Finding a match for a given transverse speed of sound in crystals of space group P4mm

There are 13 crystals of space group P4mm. We need one with a transverse speed of sound of 3.72 km/s within 0.08 km/s. Each candidate is run separately with PET-OMat-S in UPET. Earlier runs already give the mean nearest-neighbour distance for all candidates. See the table.

| candidate | mean nearest-neighbour distance (Å) |
|---|---|
| Al4CoRh2Ru | 2.55 |
| Al2Ni2PtRu | 2.53 |
| MnAlInNi | 2.58 |
| CeDyFe2Si2 | 2.51 |
| Li4Mn4As3P | 2.47 |
| Co2NiAg | 2.48 |
| WMoP2O10 | 1.64 |
| Ba2TiSnO6 | 2.16 |
| ZrInFeAu | 2.84 |
| Cu3Se2 | 2.45 |
| MnCoPt6 | 2.75 |
| TaWMo2N2 | 2.18 |
| BaHfAl4Au4 | 2.68 |

Earlier results for crystals of space group P4mm show that a larger mean nearest-neighbour distance mostly goes with a lower transverse speed of sound. This guides the choice.

Start: ZrInFeAu, with a transverse speed of sound of 1.79 km/s. The value falls short. A crystal with a smaller mean nearest-neighbour distance should help. Ba2TiSnO6, at 2.16 Å, gives 3.61 km/s. Below target. Next candidate: WMoP2O10, whose mean nearest-neighbour distance is smaller at 1.64 Å. Result: 3.75 km/s. This is the crystal that was looked for. The search ends after three runs.